The question is at which biaxial strain in the (100) plane the density of Sr2ZrNbO6 (I4/m) reaches 5.532 g/cm³, within 0.010 g/cm³. I answered it with CHGNet 0.3.0 calculations in the chgnet package. We can only run the calculations at -2.4, -1.2, 0, +1.2 and +2.4 %.

Starting at 0 % gives 5.416 g/cm³. The value so far is too low. Since stretching a crystal usually lowers its density, the next run was −1.2 %, which gave 5.474 g/cm³. The last two runs give a linear estimate of about −2.4 %. The next run is at −2.4 %, the nearest setting, and gives 5.532 g/cm³. That is close enough to 5.532 g/cm³, so no further runs are needed.